Search for the share of Ti replaced by Hf at which TiSi (Cmmm) reaches a target lattice parameter b

Sought: the share of Ti replaced by Hf at which TiSi (Cmmm) has a lattice parameter b of 4.1029 Å, within 0.0080 Å. Calculated with PBEsol in VASP 6.6.1. No settings other than 0, 6.25, 12.5 and 25 % are available for runs.

At 6.25 % the result is 4.1620 Å.

This is too high, and one run does not show which way to go. A second run at 25 % gives 4.2692 Å.

Moving the other way, to 0 %, gives 4.1076 Å.

This meets the target within the tolerance. The search ends after three runs.